Maximum zone-centre vibration frequency of Zn5Te2Se2S (Cm) as a function of share of Zn replaced by Cd

The aim is to set the share of Zn replaced by Cd so that Zn5Te2Se2S (Cm) reaches a maximum zone-centre vibration frequency of 405.3 cm⁻¹, to within 1.0 cm⁻¹. Calculations with Stillinger-Weber in LAMMPS are used for this. We can only run the calculations at 0, 20, 60 and 80 %.

A first calculation at 80 % gives 396.5 cm⁻¹. Starting at an extreme setting gave a value that was too low. Only one direction is now open. The next run uses 60 % and returns 405.4 cm⁻¹. The result falls within the tolerance. No further runs are needed.